Memo: pressure needed to reach a target volume per atom for Ca2SbPO6 (Fm-3m)

This memo reports a search for the pressure at which Ca2SbPO6 (Fm-3m) has a volume per atom of 11.587 Å³, to within 0.040 Å³. All runs use PBE in Quantum ESPRESSO 7.5. Only the following settings can be checked: 0, 4, 8 and 12 GPa.

The first run, at 12 GPa, gives 11.379 Å³. So far the value is too low, and pressure lowers the volume per atom. On that basis 8 GPa is next. Outcome: 11.614 Å³. Since this is within tolerance, the search ends after two runs.